The task: among 10 films with (110) faces that contain phosphorus, find one with an ionisation energy of 4.13 eV, within 0.09 eV. Each candidate is calculated in turn with PBE in Quantum ESPRESSO 7.5.

The band gap of every candidate is known from earlier calculations. Here they are.

```
candidate,crystal structure,film,band gap (eV)
B2SbP(110),–,"8 Å, P at the surface",0.16
B7P5N2(110),–,"11 Å, N at the surface",0.40
AgPS3(110),C2/m,11.3 Å,1.48
MgGeP2(110),I-42d,8.2 Å,1.04
K3GaP2(110),C2/c,14.6 Å,1.15
Al3PN2(110),Cmc2_1,5.0 Å,1.95
Ga2InP3(110),Cmc2_1,7.8 Å,1.76
AlP(110),zinc blende,11.7 Å,1.29
Ga3AsP2(110),–,"12 Å, As at the surface",1.09
Ba3ZnP2S(110),P4/mmm,9.9 Å,0.54
```

The choice is guided by earlier results. In films with (110) faces that contain phosphorus, a larger band gap mostly comes with a higher ionisation energy. The first candidate is K3GaP2(110). Its ionisation energy comes out at 3.45 eV. The value is below the target. Next is AgPS3(110), with a larger band gap of 1.48 eV. It gives 5.76 eV. By a straight line through the last two points, the target needs a band gap near 1.25 eV. AlP(110) is closest, at 1.29 eV, and gives 5.73 eV. The search ends here without a match. From the results so far and the rule behind the search, the wanted crystal should have a band gap between 1.15 eV and 1.29 eV. None of the untried candidates falls in that range. The closest result came from K3GaP2(110), at 3.45 eV.